**Dependence of the maximum zone-centre phonon frequency without LO shift of Si2GeSn (Pm) on the biaxial strain in the (010) plane and choice of a working point**

The question here is which biaxial strain in the (010) plane gives Si2GeSn (Pm) a maximum zone-centre phonon frequency without LO shift of 417.0 cm⁻¹, to within 2.0 cm⁻¹. Calculations with PET-MAD-S 1.6, run in UPET, are used to answer it. We can perform runs at 0, +1.5, +3 and +4.5 %, but at no other settings.

We begin at +3 %, which yields 425.7 cm⁻¹. The result exceeds the target. With only one run the direction is unclear, so 0 % is tried as a second point and gives 456.7 cm⁻¹. A straight line through the last two runs reaches the target at about +3.8 %. The nearest available setting is +4.5 %, which gives 416.3 cm⁻¹. This value satisfies the tolerance, so the protocol stops at this point.